The volume per atom of SiGe (R3m) is to be brought to 21.121 Å³, within 0.020 Å³, by choosing the biaxial strain in the (11-20) plane. The calculations use LAMMPS with Tersoff. Calculations can be done at -0.5, 0, +0.5 and +1 % and at no other setting.

The search begins at 0 %, with a result of 21.276 Å³.
It is known that stretching a crystal usually gives it more volume. With the current value too high, the search continues at -0.5 %, which yields 21.119 Å³.
With this value the target of 21.121 Å³ is met, and no further run is needed.